### Finding the pressure that gives Ag6AsPO8 (P23) a target density

This page tracks a search for the pressure that brings the density of Ag6AsPO8 (P23) to 7.14 g/cm³ within 0.04 g/cm³, with each run done in VASP at the PBEsol level. Runs are only possible at the following settings: 0, 4, 8, 12 and 16 GPa.

The search begins at 0 GPa, where the value is 6.66 g/cm³.

Our current value is too low. Physics points the way here: pressure raises the density. Following that, we moved to 8 GPa and obtained 7.14 g/cm³.

This meets the tolerance, and the search is finished.